**Looking among crystals of space group R-3 for a given volume per atom**

I look among 12 crystals of space group R-3 for one with a volume per atom of 9.8 Å³, to within 0.2 Å³. Each candidate is calculated in turn with PET-OMAD-S+D3(BJ) in UPET.

The mean atomic mass of each candidate, known before the search:

```
candidate  mean atomic mass (u)
MgTiO3                     24.0
ZnCdC2O6                   29.8
SrTiO3                     36.7
CaTiO3                     27.2
ZnGeO3                     37.2
Si3GeO8                    23.7
GeSn3O8                    46.4
CdTiO3                     41.7
BaZrB2O6                   34.6
Li2NbBiO6                  41.2
MgSiO3                     20.1
CdSnO3                     55.8
```

For crystals of space group R-3, earlier results suggest that the volume per atom is mostly larger where the mean atomic mass is higher. I pick candidates on that basis. I start with Si3GeO8: 7.6 Å³. Below target, so I go to SrTiO3, with a higher mean atomic mass of 36.7 u, and get 12.6 Å³. Taking the last two results as a straight line, the target lies at a mean atomic mass near 29.4 u, so I calculate ZnCdC2O6 (29.8 u) next: 10.2 Å³. Drawing a straight line through the last two points, I expect the target near a mean atomic mass of 28.7 u. I take CaTiO3 (27.2 u) and get 11.6 Å³. For CaTiO3 the value went the wrong way despite its mean atomic mass, so the rule of thumb does not hold every time. The search continues. Since the value is too high, I pick MgTiO3, whose mean atomic mass is lower at 24.0 u. Result: 10.0 Å³. This crystal meets the target of 9.8 Å³, and the search is over.